# Matching a target density of states near the Fermi level within films that contain palladium

Among 14 films that contain palladium we look for a crystal whose density of states near the Fermi level is 0.23 states/eV per atom to within 0.02 states/eV per atom. Each candidate is calculated separately with r2SCAN, using the unnamed plane-wave code. Earlier calculations have already determined the mean nearest-neighbour distance of each candidate. These values are listed here.

```json
[
  {"candidate": "Co3Pd2PtSO5(100)", "crystal structure": "–", "film": "13 Å, S at the surface", "mean nearest-neighbour distance (Å)": 1.9257},
  {"candidate": "Pd4Si3Ge(001)", "crystal structure": "–", "film": "12 Å, Ge at the surface", "mean nearest-neighbour distance (Å)": 2.4252},
  {"candidate": "CuPd(10-10)", "crystal structure": "–", "film": "9 Å, Cu at the surface", "mean nearest-neighbour distance (Å)": 2.5315},
  {"candidate": "Ba6Sr4Pd5O15(100)", "crystal structure": "–", "film": "10 Å, Sr at the surface", "mean nearest-neighbour distance (Å)": 2.1967},
  {"candidate": "Ti2Pd(101)", "crystal structure": "I4/mmm", "film": "8.8 Å", "mean nearest-neighbour distance (Å)": 2.6670},
  {"candidate": "Ni4PdPt2(11-20)", "crystal structure": "R3m", "film": "5.3 Å", "mean nearest-neighbour distance (Å)": 2.4583},
  {"candidate": "BaPdAs(11-20)", "crystal structure": "P-6m2", "film": "10.8 Å", "mean nearest-neighbour distance (Å)": 2.7503},
  {"candidate": "Pd2SiGe(010)", "crystal structure": "Pmc2_1", "film": "18.8 Å", "mean nearest-neighbour distance (Å)": 2.4490},
  {"candidate": "Ni2Pd4Si3(010)", "crystal structure": "Amm2", "film": "21.2 Å", "mean nearest-neighbour distance (Å)": 2.3529},
  {"candidate": "CoPdO2(10-10)", "crystal structure": "R-3m", "film": "5.8 Å", "mean nearest-neighbour distance (Å)": 1.8584},
  {"candidate": "ZnPd(101)", "crystal structure": "–", "film": "9 Å, Zn at the surface", "mean nearest-neighbour distance (Å)": 2.5920},
  {"candidate": "AuPd2Te6(11-20)", "crystal structure": "P-31m", "film": "14.2 Å", "mean nearest-neighbour distance (Å)": 2.6800},
  {"candidate": "InPd6Sn2Sb3(100)", "crystal structure": "–", "film": "8 Å, Sn at the surface", "mean nearest-neighbour distance (Å)": 2.6932},
  {"candidate": "ScZnPd(100)", "crystal structure": "Cmcm", "film": "6.4 Å", "mean nearest-neighbour distance (Å)": 2.6526}
]
```

The choice is guided by a trend seen in earlier results for films that contain palladium: where the mean nearest-neighbour distance is larger, the density of states near the Fermi level is mostly higher.

The search begins with Ba6Sr4Pd5O15(100), and the result is 0.28 states/eV per atom. A candidate with a smaller mean nearest-neighbour distance should bring the value down. The next one is Co3Pd2PtSO5(100), whose mean nearest-neighbour distance is 1.9257 Å, and it gives 0.23 states/eV per atom. With a result this close to 0.23 states/eV per atom, this crystal is the one looked for, and the search is complete.